The question here is at which biaxial strain in the (0001) plane the density of HfMoCN (P3m1) reaches 11.2 g/cm³, within 0.1 g/cm³. Calculations with PBEsol in VASP are used to answer it. Calculations are available only at the following settings: -1.5, 0, +1.5 and +3 %.

At 0 %, the first run gives 11.6 g/cm³. With the result too high, we can rely on a simple physical fact: stretching a crystal usually lowers its density. The setting that this suggests next is +3 %, and it gives 11.2 g/cm³. That is close enough to the target of 11.2 g/cm³, and the search stops.